Searching among crystals of space group R3m that contain carbon for a chosen mean nearest-neighbour distance

The target is a mean nearest-neighbour distance of 1.914 Å, with a tolerance of 0.020 Å, and the candidates are 11 crystals of space group R3m that contain carbon. Their mean nearest-neighbour distance is calculated one by one with PET-OMat-S in UPET.

The following table gives the mean atomic mass of each candidate, which is known beforehand.

| candidate | mean atomic mass (u) |
|---|---|
| Si2Ge5C3 | 45.54 |
| ZrWBC | 74.47 |
| LiCNO | 12.24 |
| SrHfCO | 73.53 |
| Ge3Sn2Pb2C | 110.22 |
| NbSi3Ge3C | 50.88 |
| Ga2CS | 45.88 |
| Ti3V2C2N3 | 31.15 |
| Ti2Si3C5 | 24.00 |
| Ge3C | 57.48 |
| Al4GeC2 | 29.23 |

The choice was guided by a trend seen in earlier results for crystals of space group R3m that contain carbon, namely that a higher mean atomic mass mostly comes with a larger mean nearest-neighbour distance. As a starting point, ZrWBC is calculated, giving a mean nearest-neighbour distance of 2.256 Å. With the result too high, Si2Ge5C3 is chosen next for its lower mean atomic mass of 45.54 u. It gives 2.071 Å. By a linear estimate from the last two runs, the target lies at a mean atomic mass of about 20.99 u. The calculation for the nearest remaining candidate, Ti2Si3C5 with 24.00 u, gives 1.936 Å. A linear estimate from the two most recent results places the target near a mean atomic mass of 20.49 u. Among the crystals left, LiCNO, with 12.24 u, is closest and yields 1.447 Å. The search therefore ends here. Following the guiding rule and the values computed so far, a mean atomic mass between 12.24 u and 24.00 u would be expected for the crystal sought, although no untried candidate falls between these two values. The nearest result, against a target of 1.914 Å, was 1.936 Å for Ti2Si3C5.